Finding the pressure that gives MgSn5O6 (Cm) a chosen density

The aim here is to find the pressure that gives MgSn5O6 (Cm) a density of 5.971 g/cm³, within 0.100 g/cm³. All runs use SevenNet-l3i5+D3(BJ), in SevenNet 0.13.0. The calculations cover only the settings 0, 3, 6 and 9 GPa.

At 0 GPa, the first run gives 5.649 g/cm³.

The result so far is too low. Since pressure raises the density, the next setting is 3 GPa. It gives 6.203 g/cm³. Neither 0 GPa nor 3 GPa reaches 5.971 g/cm³ within the tolerance, though the target lies between their results. These two settings are neighbours, so no setting fits. Of the two, 3 GPa is closer, with 6.203 g/cm³. A straight line through both results meets the target near 1.7 GPa.